## A search of sheets that contain molybdenum by work function

This section searches 11 sheets that contain molybdenum for one with a work function of 5.30 eV. A deviation of 0.04 eV is allowed. Each candidate is calculated separately with PBE in VASP. We begin with known values. The following table gives the mean nearest-neighbour distance of each candidate from earlier calculations.

```
candidate,mean nearest-neighbour distance (Å)
HfMoS4,2.4582
ZrTaMoS6,2.4814
MoSnSe4,2.5940
ZrMoSe4,2.5964
ZrTaMoTe6,2.7973
MoSnTe2Se2,2.6534
MoTeSe,2.6058
ZrHfMoSe6,2.6275
PtMoS4,2.4117
TaMoSe2S2,2.4759
ZrTaMoSe6,2.6074
```

The choice of candidate follows earlier results. For sheets that contain molybdenum, the work function mostly falls as the mean nearest-neighbour distance rises. First, MoSnTe2Se2 is calculated. The result is 5.05 eV. Since the value is too low, the search moves to a smaller mean nearest-neighbour distance. The next candidate is MoSnSe4, with 2.5940 Å. It gives 5.31 eV. The result lies within the tolerance. This crystal is the answer, found after two runs.